Searching crystals that contain phosphorus for a target band gap

The candidates are 15 crystals that contain phosphorus, and the target is a band gap of 0.23 eV, within 0.04 eV. Calculations with PBEsol in FLEUR MaX-R8.1 treat them one at a time. Before these calculations, the geometries were relaxed with r2SCAN. The table gives the known mean atomic mass of every candidate.

```
candidate     structure  mean atomic mass (u)
Nb3AsP2              C2                 69.26
In6SbAs3P2         P3m1                 91.45
Al2In2SbAsP2         Pm                 67.78
Al2Ga2Sb3P         Amm2                 73.71
K2Mg2SbP           P4mm                 46.59
In7As2P5             C2                 79.18
Hg2PCl             P3m1                116.90
In2BP3            I-4m2                 55.56
NaPF6             Fm-3m                 20.99
GaInAsP            Pmm2                 72.61
SrZrPI              R3m                 84.18
Al4SbAs2P         P-42m                 51.31
B2PN               P3m1                 16.65
Mo3P2C              R32                 60.30
MoP             WC type                 63.46
```

Within crystals that contain phosphorus, those with a higher mean atomic mass have mostly shown a smaller band gap in earlier results, and the selection follows this rule. First, SrZrPI is calculated, giving a band gap of 0.00 eV. Since the result falls short of the target, the next choice is In7As2P5, whose mean atomic mass of 79.18 u is lower. It yields 0.22 eV. This crystal meets the target of 0.23 eV, so the search ends after two runs.